**The strain along [100] under uniaxial stress at which LaCeSb2Te2 (P4mm) reaches the wanted volume per atom**

We looked for the strain along [100] under uniaxial stress that brings the volume per atom of LaCeSb2Te2 (P4mm) to 28.883 Å³, with a tolerance of 0.007 Å³, using PBEsol in VASP. The runs were limited to -1.5, -1, -0.5 and 0 %, so no other settings were available to us.

At -1 %, the result is 28.933 Å³. Our current value is too high. From physics we expect that stretching a crystal usually gives it more volume. Following that, we chose -1.5 %, and it gave 28.884 Å³. We stopped here, since this result is within the tolerance. In total the search took two runs.